For Ta3NbWMo3 (Cmm2), the biaxial strain in the (001) plane is varied until the volume per atom equals 16.85 Å³ within 0.01 Å³. All runs use PBE in CP2K 2026.2. The available settings are limited to -0.5, 0, +0.5 and +1 %.

A first run at +1 % gives 17.10 Å³. The value so far is too high. Since stretching a crystal usually gives it more volume, +0.5 % was run next. It gave 17.01 Å³.

The last two runs, joined by a straight line, point to about −0.39 %. At −0.5 %, the nearest available, 16.85 Å³ is obtained. This is within the tolerance of the target, and the search ends.